Which of 12 crystals that contain indium has a band gap of 0.759 eV, within 0.080 eV? We calculate the band gap one candidate at a time with mBEEF in VASP 6.6.1.

We already have the mean nearest-neighbour distance for all candidates from earlier calculations. Here they are:

<table>
<tr><th>candidate</th><th>structure</th><th>mean nearest-neighbour distance (Å)</th></tr>
<tr><td>Al2In4As5P</td><td>P3m1</td><td>2.52</td></tr>
<tr><td>InCu3</td><td>Cu3Au type</td><td>2.68</td></tr>
<tr><td>HfInIrRu</td><td>F-43m</td><td>2.76</td></tr>
<tr><td>ScIn3N4</td><td>P-43m</td><td>2.14</td></tr>
<tr><td>In2AgAu2</td><td>P-3m1</td><td>2.76</td></tr>
<tr><td>ScAlIn2N4</td><td>R3m</td><td>2.21</td></tr>
<tr><td>InAu2</td><td>I4/mmm</td><td>2.78</td></tr>
<tr><td>LaInSe3</td><td>Pnma</td><td>2.76</td></tr>
<tr><td>YScIn2N4</td><td>R3m</td><td>2.33</td></tr>
<tr><td>Na2InH4ClO4</td><td>P4/nmm</td><td>1.40</td></tr>
<tr><td>ScAlIn2N4</td><td>P2/m</td><td>2.19</td></tr>
<tr><td>AlIn3N4</td><td>P-43m</td><td>2.01</td></tr>
</table>

Past results for crystals that contain indium point the way: a larger mean nearest-neighbour distance has mostly come with a smaller band gap, and the choice follows from that.

Our first calculation is for Na2InH4ClO4 and gives 4.226 eV. The result is too high, so the next mean nearest-neighbour distance should be larger. Al2In4As5P has 2.52 Å. It gives 0.784 eV. That fits the target of 0.759 eV, so this crystal is the answer.